# SrNb2O6 (P4/mmm): setting the electronic permittivity by biaxial strain in the (001) plane

The task is to find the biaxial strain in the (001) plane at which the electronic permittivity of SrNb2O6 (P4/mmm) reaches 6.18, within 0.01. We answer this with PBEsol calculations in VASP. The settings we are able to run are 0, +0.75, +1.5 and +2.25 %, and no others.

The first run, at 0 %, gives 6.09. The first run, at the outermost setting, gave a value that is too low. With that, the search can only move in one direction. Next comes +0.75 %, with a result of 6.14. A linear estimate from the last two runs points to about +1.35 %. We take +1.5 %, the closest available setting, and get 6.19. That is close enough to 6.18, and the search ends after three runs.